## Finding the biaxial strain in the (0001) plane at which Mo2Te3Se (P3m1) reaches a given minimum direct gap

Runs with rev-vdW-DF2 in CP2K were made to find the biaxial strain in the (0001) plane at which Mo2Te3Se (P3m1) had a minimum direct gap of 0.711 eV, within 0.009 eV. The workflow allowed runs at -0.75, 0, +0.75 and +1.5 % and at no other settings.

The first run, at 0 %, gave 0.836 eV. As the value exceeded the target and one run could not show the direction, a second run was made at −0.75 %. It returned 0.902 eV. A linear estimate from the last two runs put the target at about +1.42 %, so the next run was made at the nearest available setting, +1.5 %. It gave 0.715 eV. This was within the tolerance of the target, and the search ended after three runs.

For reference, the runs described above are listed below in the order in which they were made.

| strain (%) | minimum direct gap (eV) |
|---|---|
| 0 | 0.836 |
| −0.75 | 0.902 |
| 1.5 | 0.715 |